At what pressure does the density of FeCo (CsCl type) reach 8.426 g/cm³, to within 0.009 g/cm³? We answer this with calculations using PBE in CP2K. The set of available settings is limited to 0, 1.5, 3 and 4.5 GPa.

We start at 0 GPa, which gives 8.244 g/cm³. The value so far is too low. Since pressure raises the density, the next setting should be 3 GPa, which gives 8.367 g/cm³. A straight line through the last two runs reaches the target at about 4.4 GPa. The nearest available setting is 4.5 GPa, which gives 8.425 g/cm³. This is within the tolerance, so the search stops here.